# Selecting one of the crystals of space group C222 by its shear modulus

Among 12 crystals of space group C222, I looked for one with a shear modulus of 22 GPa within 5 GPa, calculating the shear modulus with PET-OMat-S in UPET 0.3.1 for one candidate at a time. The volume per atom of every candidate is known from earlier calculations and is given in the following table.

```
candidate,volume per atom (Å³)
Ta2VSi6,14.118
HfNb2Si6,15.223
TaNb2Ge6,16.481
AuPtGe8,19.057
ZrTiSi3Ge,15.991
TaNbV2O8,12.851
Na4Au3PdPb4,24.780
Hf2TiSi6,15.624
ZrHf3Si4Ge4,17.202
W2MoSi6,13.582
HfNb2O6,24.462
ZnCd3PbTe4Se,35.838
```

Among crystals of space group C222, a larger volume per atom has in earlier calculations mostly gone together with a lower shear modulus, and I relied on this to choose the next candidate. The search opened with TaNbV2O8, which yielded 55 GPa. The result lies above the target, which calls for a larger volume per atom. I took ZrHf3Si4Ge4, at 17.202 Å³, and its calculation gave 83 GPa. For ZrHf3Si4Ge4 the value moved away from the target rather than toward it. The volume per atom therefore does not account for everything, but I kept using it as a guide. Since the result is above the target, the next candidate was Na4Au3PdPb4, with a larger volume per atom of 24.780 Å³. This gave 12 GPa. Drawing a straight line through the two most recent points, I expect the target at a volume per atom of roughly 23.713 Å³. I therefore calculated HfNb2O6, whose volume per atom of 24.462 Å³ is the closest left, and obtained 10 GPa. With HfNb2O6, the value went the wrong way, despite the rule of thumb. I conclude that the volume per atom is not all that counts, and I continued with the remaining candidates. Since the result is below the target, the next candidate was AuPtGe8, with a smaller volume per atom of 19.057 Å³. This gave 25 GPa. With this result inside the tolerance, I identified this crystal as the one sought.